The band gap of Si5GeN8 (I-4) as a function of biaxial strain in the (001) plane

Using PBEsol in VASP, we search for the biaxial strain in the (001) plane that gives Si5GeN8 (I-4) a band gap of 3.590 eV, within 0.009 eV. Only the settings -0.8, 0, +0.8 and +1.6 % were available for the calculations.

Our first run is at 0 %, and it comes out at 3.567 eV. The result falls short of the target, and one run gives no direction, so the next run is at +1.6 %. It gives 3.471 eV. Since the result moved away from the target, we try the other side at -0.8 %. The result is 3.611 eV. The settings -0.8 % and 0 % are neighbours, and the target of 3.590 eV lies between their results, yet neither result falls within the tolerance. The closer of the two is -0.8 %, with 3.611 eV. A straight line between the two results reaches 3.590 eV at about -0.42 %.